Which of 13 crystals that contain aluminium has a band gap of 0.6 eV, within 0.1 eV? The band gap is calculated with MS2 in GPAW 26.7.0, one candidate at a time. A relaxation with r2SCAN preceded these calculations and provided the crystal structures.

To guide the search, we use the mean atomic mass of each candidate, which is already available:

\begin{tabular}{lrr}
\hline
candidate & structure & mean atomic mass (u) \\
\hline
AlInCu2O4 & C2/m & 41.61 \\
AlGaIn2O6 & Cm & 42.23 \\
SrHfAl2O6 & P4/mmm & 41.61 \\
AlGa2As3 & Imm2 & 65.20 \\
Al5GaN6 & P3m1 & 24.06 \\
AlInAsP & R3m & 61.92 \\
Al4In2As3P3 & Cm & 54.60 \\
Al4SbAs3 & P3m1 & 56.81 \\
Al3InP4 & P-43m & 39.96 \\
Al2CuAgTe4 & Aem2 & 91.97 \\
Al2TeSe4 & I4/m & 71.06 \\
AlGaIn2As4 & P-42m & 78.25 \\
TaVAl6 & P4/mmm & 49.22 \\
\hline
\end{tabular}

Among crystals that contain aluminium, a higher mean atomic mass mostly goes with a smaller band gap, according to earlier results. This helps us choose the next candidate.

A calculation for AlInAsP comes first and yields 1.7 eV.

Since the value is too high, we look for a higher mean atomic mass. AlGaIn2As4, at 78.25 u, gives 0.7 eV.

We have found the crystal we were looking for, which ends the search.